For InSb3Te4Se2 (Cm), where does the volume per atom hit 28.9 Å³, to within 0.1 Å³, as we vary the biaxial strain in the (001) plane? We find out with PBE+D3(BJ) in VASP. We're limited here, because the only settings available for a run are -3.6, -2.4, -1.2 and 0 %.

Beginning at 0 %, the result is 29.5 Å³. What we have so far is too high. Physics helps here: stretching a crystal usually gives it more volume. Following that, the next setting is -2.4 %, and it gives 28.9 Å³. That is close enough, and with two runs made the search is finished.